Searching among crystals of space group Cm for a chosen mean nearest-neighbour distance

To find which of 15 crystals of space group Cm reaches a mean nearest-neighbour distance of 2.37 Å within 0.04 Å, candidates are calculated in turn with SevenNet-l3i5+D3(BJ) in SevenNet.

Each candidate's mean atomic mass, which is already available, is given in the table below.

| candidate | mean atomic mass (u) |
|---|---|
| Cd7HgSe2S6 | 84 |
| Zn3CdHg2S6 | 75 |
| MgZn4CdTe6 | 97 |
| In2Cd3SnO8 | 58 |
| AlGa4InN6 | 42 |
| La4Lu2ScAlO12 | 58 |
| Y2HfTiO7 | 47 |
| AlGa2InO6 | 38 |
| Bi2Sb2Te3Se3 | 128 |
| CdSnO2 | 66 |
| Ti2SnPb3O9 | 65 |
| Al4Ga3InN8 | 34 |
| AlGaIn2O6 | 42 |
| AlGa2As3N6 | 40 |
| Bi2Sb2Te5S | 133 |

In earlier results for crystals of space group Cm, candidates with a higher mean atomic mass have mostly had a larger mean nearest-neighbour distance. This is used here to narrow the choice. The first calculation, for La4Lu2ScAlO12, yields a mean nearest-neighbour distance of 2.13 Å. The result lies below the target, so the next choice is Cd7HgSe2S6, with a higher mean atomic mass of 84 u. This gives 2.56 Å. A straight line through the last two results puts the target at a mean atomic mass of about 73 u. Of the crystals left, Zn3CdHg2S6 comes nearest (75 u), and it gives 2.40 Å. Its result matches the target of 2.37 Å within the tolerance, so the search stops after three runs with this crystal.